**Search among crystals that contain hafnium for a given density of states near the Fermi level**

The question is which of 13 crystals that contain hafnium reaches a density of states near the Fermi level of 0.26 states/eV per atom, within 0.02 states/eV per atom. Each candidate is calculated in turn, with r2SCAN in GPAW 26.7.0. The structures used here come from a relaxation with PBE. That step came first. The table gives the known mean atomic mass of each candidate.

```json
[
  {"candidate": "HfSi3Ge2C2", "structure": "P3m1", "mean atomic mass (u)": 54.00},
  {"candidate": "HfGaAu", "structure": "P-6m2", "mean atomic mass (u)": 148.39},
  {"candidate": "HfTiSi2", "structure": "Pmc2_1", "mean atomic mass (u)": 70.63},
  {"candidate": "Hf3NbN4", "structure": "C2/m", "mean atomic mass (u)": 85.55},
  {"candidate": "Hf2S", "structure": "P6_3/mmc", "mean atomic mass (u)": 129.68},
  {"candidate": "HfMoP2", "structure": "P-3m1", "mean atomic mass (u)": 84.10},
  {"candidate": "Hf3Sb", "structure": "P6_3/mmc", "mean atomic mass (u)": 164.31},
  {"candidate": "HfTi2C3", "structure": "P-3m1", "mean atomic mass (u)": 51.71},
  {"candidate": "HfRh3", "structure": "Cu3Au type", "mean atomic mass (u)": 121.81},
  {"candidate": "HfCo2Si2", "structure": "I4/mmm", "mean atomic mass (u)": 70.51},
  {"candidate": "HfTiSi3Ge", "structure": "C2", "mean atomic mass (u)": 63.87},
  {"candidate": "HfN", "structure": "WC type", "mean atomic mass (u)": 96.25},
  {"candidate": "Hf2AlGa", "structure": "Cmmm", "mean atomic mass (u)": 113.42}
]
```

Earlier results for crystals that contain hafnium show a trend. Those with a higher mean atomic mass mostly have a higher density of states near the Fermi level. This guides the choice of candidates. The search starts with HfGaAu. Result: 0.45 states/eV per atom. Too high. So the next candidate has a lower mean atomic mass. This is HfRh3, at 121.81 u. Result: 0.82 states/eV per atom. This step went away from the target, although the rule of thumb said otherwise. So the mean atomic mass does not explain everything. HfRh3 is set aside, and the search continues. To lower the result, we select HfSi3Ge2C2, with a lower mean atomic mass of 54.00 u. Its value is 0.25 states/eV per atom. This crystal meets the target. The search is complete.